We want to find the strain along [0001] under uniaxial stress at which Zn4Hg4SeS7 (P3m1) has a volume per atom of 22.485 Å³, within 0.010 Å³. The runs are done with Stillinger-Weber in LAMMPS. Keep in mind that calculations are available only at -4.5, -3, -1.5 and 0 %, so the answer has to be one of these settings.

At 0 %, the first calculation yields 22.784 Å³.

So far the result is too high. Recall that stretching a crystal usually gives it more volume. Following that, we try -3 % next and obtain 22.562 Å³.

From the last two runs, a linear estimate gives roughly -4.0 %. The closest available choice is -4.5 %, where we find 22.484 Å³.

The target is met within the tolerance, and the search is complete.